**Searching among crystals that contain lead for a wanted band gap**

We search among 12 crystals that contain lead for one whose band gap equals 3.508 eV to within 0.200 eV. Each candidate is calculated in turn, using LAK in VASP. Before these calculations, the crystal structures had been relaxed with a different method, namely PBE.

Below, the candidates are listed together with their mean atomic mass, which is already known.

```
candidate      structure  mean atomic mass (u)
PbS            rock salt                119.63
Ba2ZrPbO6         P4/mmm                 66.91
SrTi2PbO6         P4/mmm                 48.65
BaTiSnPbO6          Ama2                 60.71
TiPbN2              R-3m                 70.77
VPbSbN              P3m1                 98.48
Fe2PbAs2H2O10       C2/m                 37.10
HfRuPb2O6           C2/m                 79.00
Li2SnPb          Heusler                 84.95
PbSO3             P2_1/m                 57.45
Cs2PbF6            Fm-3m                 65.22
SnPb2TeS2           I4mm                120.80
```

For crystals that contain lead, earlier results suggest that the mean atomic mass and the band gap tend to move in opposite directions: a higher mean atomic mass mostly comes with a smaller band gap. This guides the choice of candidates. Taking PbSO3 first, we obtain 3.757 eV. That result is too high, so a crystal with a higher mean atomic mass comes next: BaTiSnPbO6, whose mean atomic mass is 60.71 u. It gives 3.447 eV. This is within the tolerance around the target of 3.508 eV, so the crystal sought has been found.